Screening of crystals that contain indium by minimum direct gap

The question addressed was which of 12 crystals that contain indium would have a minimum direct gap of 4.0 eV with a tolerance of 0.1 eV. Calculations with G0W0@PBEsol in VASP were performed on one candidate at a time. The calculations used structures that had previously been relaxed with r2SCAN. The following table gives the mean atomic mass of each candidate, which was known before the search began.

```
candidate          mean atomic mass (u)
InTlS2 (R-3m)                     95.83
ScAlIn2N4 (Cm)                    44.70
Y3AlInN5 (Cm)                     47.86
AlInCu2O4 (P2/m)                  41.61
AlInBAs3 (Cm)                     62.90
Al2GaInSb4 (Cm)                   90.69
Al3InO6 (Pm)                      29.18
GaInSeS (Pmn2_1)                  73.89
GaInS3 (R3c)                      56.14
AlGaIn2P4 (Cm)                    56.28
InAlN2 (P3m1)                     42.45
Be2InCuS4 (I-42m)                 40.58
```

In earlier results for crystals that contain indium, crystals whose mean atomic mass was higher mostly had a smaller minimum direct gap. Candidates were chosen with this in mind. The search began with Y3AlInN5, which gave a minimum direct gap of 2.5 eV. Being too low, the result led to the choice of Al3InO6, a crystal with a lower mean atomic mass of 29.18 u, which yielded 4.0 eV. This crystal matched the target of 4.0 eV, and the search ended after two runs.